This section finds the biaxial strain in the (0001) plane that gives Al2SbAs (R3m) a density of 4.13 g/cm³, within 0.01 g/cm³. All runs used PBE+D3(BJ) as implemented in Quantum ESPRESSO 7.5. Only -1.5, -0.75, 0, +0.75 and +1.5 % are available as settings for the runs.

A first calculation at 0 % yields 4.03 g/cm³. It is known that stretching a crystal usually lowers its density. The result so far was too low, so the next setting was -0.75 %. This gave 4.08 g/cm³.

A straight line through the last two runs reaches the target at about -1.50 %. The nearest available setting is -1.5 %, which gives 4.12 g/cm³. This is within the tolerance, and the search ends.